# Data on TaPbSe2 (P-6m2): Fermi velocity versus shear strain between [0001] and [1-100]

At which shear strain between [0001] and [1-100] does the Fermi velocity of TaPbSe2 (P-6m2) come to 4.83 ×10⁵ m/s, within 0.01 ×10⁵ m/s? The question was answered with LDA calculations carried out in PySCF 2.15.1. The geometries were taken from an earlier relaxation with PBE. Runs are available at 0, +2.25, +4.5 and +6.75 % and at no other settings, which means the setting in question can only be one of these.

Starting at 0 %, the calculation gives 4.88 ×10⁵ m/s.

The first run sat at one end of the available settings, and its value came out too high. That left settings on one side only, so the search moved to +4.5 %, which gave 4.83 ×10⁵ m/s.

Since the value is within the tolerance, the search ends at this run, having used two runs in total.